**Finding a specified effective electron mass among crystals of space group Pnma**

This protocol describes a search through 10 crystals of space group Pnma for an effective electron mass of 0.359 mₑ, within 0.020 mₑ. The candidates are calculated one by one with VASP at the rev-vdW-DF2 level. Earlier calculations already give the band gap for every candidate. These values are collected in the following table.

```
candidate	band gap (eV)
SbSBr	1.6
BeGeF4	5.3
SnICl	2.3
HgS	1.3
MoO3	1.8
MgGeO2	1.3
MgGeO3	3.0
CdGeO2	1.7
As2S3	1.1
AsSI	1.2
```

To guide the choice, we rely on a trend seen in earlier results for crystals of space group Pnma: where the band gap is larger, the effective electron mass is mostly larger as well.

The first candidate is MgGeO3. Its effective electron mass comes out as 0.384 mₑ. Too high. The next candidate should have a smaller band gap, so we take SnICl, whose band gap is 2.3 eV. Result: 0.450 mₑ. Against expectation, the value for SnICl moved away from the target. We keep in mind that the band gap is only a rough guide and carry on. We are above the target and go to a smaller band gap: the calculation for MoO3, with a band gap of 1.8 eV, yields 0.932 mₑ. Contrary to the rule of thumb, MoO3 took us further from the target. The band gap evidently does not decide everything, and the search goes on. Since we are above the target, we move to a smaller band gap. As2S3, at 1.1 eV, gives 0.354 mₑ. Hence this crystal is the one we set out to find, and the search ends.